For BaNb2SnO6 (P4/mmm) I look for the biaxial strain in the (001) plane that brings the density to 6.387 g/cm³, give or take 0.020 g/cm³, using SevenNet-0 in SevenNet 0.13.0. I can only run the calculations at -3, -2, -1 and 0 %.

At 0 % the first run gives 6.355 g/cm³.

The value so far is too low. Since stretching a crystal usually lowers its density, I moved to -1 %, which gives 6.438 g/cm³. No setting reaches 6.387 g/cm³ within the tolerance. The neighbouring settings -1 % and 0 % give results on either side of it, but neither is close enough. The closest is 0 %, at 6.355 g/cm³. A straight line between the two results reaches 6.387 g/cm³ at about -0.4 %.